It was to be determined at which share of As replaced by P the density of CdAs2 (I4_122) comes to 4.843 g/cm³ within 0.070 g/cm³. Calculations were performed with the unnamed plane-wave code at the PBEsol level. The accessible settings are restricted to 0, 25, 50, 75 and 100 %, and no runs are possible at any other value.

The first run, at 50 %, gave 5.244 g/cm³.

With the value above the target and only one run available, a second point was required. At 75 %, 4.870 g/cm³ was obtained.

This lies within the tolerance, and the search is ended.